At which biaxial strain in the (010) plane does the volume per atom of TiWO4 (Cmmm) reach 11.28 Å³, within 0.03 Å³? We answer this with PBEsol calculations in VASP 6.6.1. The accessible settings are restricted to 0, +1, +2 and +3 %.

At 0 %, the initial calculation yields 10.77 Å³. The value obtained so far is too low. It is known that stretching a crystal usually gives it more volume, so the search moves to +1 % and obtains 10.94 Å³. A linear estimate from the last two points places the target near +3.0 %. We run the closest setting, +3 %, and obtain 11.27 Å³. The search ends at +3 %, where the result of 11.27 Å³ matches 11.28 Å³ within tolerance, after three runs.